Problem: for Ti2CoNiSi2 (Amm2), which biaxial strain in the (010) plane brings the strain normal to the plane to -1.299 % within 0.200 %? Each trial is a PBEsol calculation in the unnamed plane-wave code. The available settings are limited to -3, -1.5, +1.5 and +3 %.

At +3 %, the first run gives -2.313 %.

With the value too low and given that a crystal that is stretched in a plane usually gets thinner across it, the search moves to +1.5 %. Result: -1.175 %. This is within the tolerance, and the search stops here, after two runs.